Locating the thickness of a film with (11-20) faces that gives Cd2TeSe (P3m1) a chosen mean nearest-neighbour distance

This brief seeks the thickness of a film with (11-20) faces that brings the mean nearest-neighbour distance of Cd2TeSe (P3m1) to 2.6361 Å within 0.0020 Å, using PET-MAD-S 1.6 in UPET. No settings other than 4.5, 6.8, 9.1 and 11.3 Å are available for calculation.

The first run, at 6.8 Å, gives 2.6555 Å.

The value is too high. With only one run the direction is unknown, so a second run follows at 4.5 Å, giving 2.6349 Å. That is close enough to 2.6361 Å, and the search finishes here.